# Strain along [010] under uniaxial stress as a control on the volume per atom of Pd2Pt4Si2Ge (Immm)

The question here concerns Pd2Pt4Si2Ge (Immm): for what strain along [010] under uniaxial stress is its volume per atom equal to 15.68 Å³, within 0.01 Å³? I address it with PBEsol, as implemented in VASP. Calculations are available only at the following settings: -1.5, 0, +1.5 and +3 %.

The run at 0 %, with which I began, gives 15.60 Å³.

The value so far is too low. Since stretching a crystal usually gives it more volume, I move to +1.5 %, which gives 15.64 Å³.

On a linear estimate from the last two runs, the target lies at about +3.0 %. The next run was therefore at +3 %, which is as close as the settings allow, and it gives 15.68 Å³.

This lies within the tolerance of the target, so I end the search here, after three runs.